Among 12 crystals with the spinel structure that contain sulfur, we look for one with a formation energy within 0.030 eV/atom of -0.418 eV/atom. Calculations with PBE in GPAW 26.7.0 are run for one candidate at a time.

The table below lists the volume per atom of every candidate, taken from earlier calculations.

| candidate | volume per atom (Å³) |
|---|---|
| Ni2CuS4 | 15.819 |
| Mn2ZnS4 | 16.827 |
| Na2WS4 | 25.156 |
| Co2CuS4 | 15.289 |
| LiMn2S4 | 17.176 |
| Ti2CuS4 | 18.016 |
| ZnCo2S4 | 15.996 |
| In2FeS4 | 21.662 |
| ZnCr2S4 | 18.029 |
| MnCr2S4 | 18.510 |
| CaLu2S4 | 26.098 |
| Cr2HgS4 | 19.725 |

For crystals with the spinel structure that contain sulfur, earlier results show that volume per atom and formation energy mostly move in opposite directions: a larger volume per atom usually means a lower formation energy. The choice follows from this.

For the first candidate, Na2WS4, the calculation gives -0.798 eV/atom. Too low. A smaller volume per atom should help, so the next candidate is In2FeS4, with a volume per atom of 21.662 Å³. It gives -0.470 eV/atom. Since the value is too low, we choose Cr2HgS4, whose volume per atom is smaller, at 19.725 Å³. Its result is -0.602 eV/atom. With Cr2HgS4, the value moved away from the target instead of towards it. This shows that the volume per atom does not settle the matter alone, and the search continues. To bring the value up, we pick a crystal whose volume per atom is smaller: MnCr2S4, at 18.510 Å³. The result is -0.711 eV/atom. This runs against the rule of thumb: MnCr2S4 takes us further from the target. Other factors besides the volume per atom play a part, so the search goes on. Since the value is too low, we choose ZnCo2S4, whose volume per atom is smaller, at 15.996 Å³. Its result is -0.529 eV/atom. The value falls short of the target, which points to a crystal with a smaller volume per atom. Co2CuS4 has 15.289 Å³, and its calculation gives -0.435 eV/atom. Since this result lies within the tolerance, this crystal is the one sought.